Here we search 13 crystals that contain tungsten for a formation energy of -0.7046 eV/atom, allowing 0.0200 eV/atom either way. Every calculation is a PBE+D3(BJ) run in GPAW 26.7.0, made for one candidate before moving on. The table below gives the volume per atom of each candidate, taken from earlier calculations.

```
candidate,structure,volume per atom (Å³)
WSnS4,Pmma,19.9
ReWMo2S8,Pm,17.1
W2Se3S,P3m1,19.2
TaNbW2SeS7,Pm,18.3
WSeS,P-3m1,18.6
TaW3Se4S4,P3m1,18.9
Nb2W2Se5S3,P3m1,19.5
TaWSe2S2,C2/m,19.2
W2MoSnS8,P3m1,18.4
NbVReWS8,Pmm2,17.0
ReW2MoSe8,P3m1,19.6
VW3Se2S6,P3m1,17.7
W2TeS3,P-3m1,18.9
```

For crystals that contain tungsten, earlier results indicate that the formation energy is mostly higher where the volume per atom is larger. We let this steer the search. The search opens with ReWMo2S8, which gives -0.8499 eV/atom. To bring the value up, we move to VW3Se2S6, whose volume per atom of 17.7 Å³ is larger. Its result is -0.8669 eV/atom. Against expectation, VW3Se2S6 moves us away from the target, so the volume per atom alone cannot guide the choice. We go on. To bring the value up, we move to W2MoSnS8, whose volume per atom of 18.4 Å³ is larger. Its result is -0.7173 eV/atom. This is the crystal we were looking for, so the search ends here.